This section looks at the band gap of AlF3 (ReO3 type). We look for the biaxial strain in the (001) plane where it equals 7.729 eV, within 0.020 eV. All runs use LDA in VASP. The runs are limited to -3, -2, -1 and 0 %.

The first run is at −2 %. It gives 7.831 eV. That is too high. To find out which way to go, we make a second run at −1 %. The result is 7.725 eV. So the target of 7.729 eV is met within the tolerance. It took two runs. An interpolation between the runs puts the exact value of 7.729 eV at about −1.04 %.